To find the pressure at which CoCuAg (Imm2) has a lattice parameter b of 3.582 Å (within 0.002 Å), calculations were run with PBEsol using VASP. The settings covered by the runs are 0, 3, 6 and 9 GPa. No other settings can be checked with this data.

The search starts at 9 GPa, where the result is 3.535 Å. The value so far is too low. Since pressure usually shortens the lattice parameters, the next run uses 6 GPa, which gives 3.551 Å. A straight line through the last two runs reaches the target at about 0.2 GPa. The nearest available setting is 0 GPa, which gives 3.583 Å. This meets the target of 3.582 Å within the tolerance. The search took three runs in total.